The target is a band gap of 1.10 eV (within 0.01 eV) for AlInAsP (P3m1). Calculations with PBE+D3(BJ) in CP2K locate the required biaxial strain in the (0001) plane. Runs are available at -0.75, 0, +0.75 and +1.5 % and at no intermediate values.

We start at 0 % and obtain 1.18 eV. The value exceeds the target. Since a single run gives no direction, we try +0.75 % next, obtaining 1.14 eV. Following a straight line through the latest pair of runs points to roughly +1.50 %. The calculation at +1.5 % returns 1.10 eV. Since this matches the target of 1.10 eV within the tolerance, no further runs are needed.